At which biaxial strain in the (001) plane does the mean nearest-neighbour distance of Ga2SbP (P-4m2) reach 2.4610 Å, within 0.0020 Å? Calculations with PBEsol in ABINIT 10.8.3 answer this. Runs could be performed at 0, +1, +2 and +3 % and at no other settings.

The search begins at +3 %, which gives 2.4911 Å. Here the value was too high, and stretching a crystal usually moves its atoms apart. The next setting chosen on that basis was +1 %, giving 2.4705 Å. Drawing a straight line through the last two results puts the target near +0.1 %, so the next run is at 0 %, the closest setting available. It gives 2.4602 Å. The result falls within the tolerance, which concluded the search.